The pressure at which InP (zinc blende) reaches a chosen minimum direct gap

For InP (zinc blende), the minimum direct gap is to be brought to 0.623 eV, within 0.010 eV, by choosing the pressure. Calculations with PBEsol+SOC in VASP at different settings settle the question. Calculations are available only at 0, 1, 2 and 3 GPa, so the answer has to be chosen from among these settings.

We begin at 0 GPa and obtain 0.543 eV.

We started at one end of the available settings, and the value there is too low. Only the settings on the opposite side can help, so the next run uses 1 GPa and yields 0.620 eV.

This is within the tolerance, so the search ends here after two runs.